## The density of crystals of space group P-43m: a targeted search

We look for a crystal among 11 crystals of space group P-43m whose density is 3.4 g/cm³, to within 0.1 g/cm³. Each candidate is calculated separately with PW91, using SIESTA. Before the search, the mean atomic mass of each candidate is available. The values are these:

\begin{tabular}{lr}
\hline
candidate & mean atomic mass (u) \\
\hline
Na3LiI4 & 72.9 \\
Au4NF & 136.8 \\
Si4GeC3 & 27.6 \\
Na3LiBr4 & 49.4 \\
ZnCd3Te4 & 114.1 \\
Na3CuCl4 & 34.3 \\
Na3CuI4 & 80.0 \\
Na3CuBr4 & 56.5 \\
Zn3CdTe4 & 102.4 \\
Ge5C3 & 49.9 \\
Si3Ge5 & 55.9 \\
\hline
\end{tabular}

For crystals of space group P-43m, earlier results indicate that the density is mostly higher when the mean atomic mass is higher. The next candidate is chosen with this in mind.

Run 1: Na3LiI4, which gives 2.8 g/cm³.

The value falls short of the target. A candidate with a higher mean atomic mass is Na3CuI4 (80.0 u), and its result is 3.4 g/cm³.

This is within tolerance: Na3CuI4, with 3.4 g/cm³ (target 3.4 g/cm³, two runs in total).